Picking one of the crystals of space group I4/mmm by its maximum zone-centre phonon frequency without LO shift

Which of 14 crystals of space group I4/mmm has a maximum zone-centre phonon frequency without LO shift of 669.11 cm⁻¹, give or take 20.00 cm⁻¹? To answer this, we calculate the maximum zone-centre phonon frequency without LO shift of one candidate after another, using PBE in VASP.

Earlier calculations already give the mean nearest-neighbour distance for each candidate, as listed in the following table.

\begin{tabular}{lr}
\hline
candidate & mean nearest-neighbour distance (Å) \\
\hline
NaAgO & 2.18 \\
Ba2SnO4 & 2.26 \\
AlPt2 & 2.60 \\
CaPd2Si2 & 2.59 \\
ZnCu2 & 2.54 \\
CsRb3Br2Cl2 & 3.45 \\
Ca4As2O & 2.58 \\
CsRb3I2Br2 & 3.63 \\
Ga2SeO2 & 2.23 \\
CoCu2 & 2.49 \\
AlGa3 & 2.94 \\
Sc4GaN5 & 2.20 \\
CsV2P2 & 2.64 \\
Ni2Pd & 2.52 \\
\hline
\end{tabular}

We can guide the search with a trend seen in earlier results for crystals of space group I4/mmm: where the mean nearest-neighbour distance is larger, the maximum zone-centre phonon frequency without LO shift is mostly lower.

As a first candidate we take CaPd2Si2, which gives 365.78 cm⁻¹.

That falls short of the target, so we move to Sc4GaN5, which has a smaller mean nearest-neighbour distance of 2.20 Å. The calculation gives 678.98 cm⁻¹.

This crystal is therefore the one we were looking for, and the search ends here.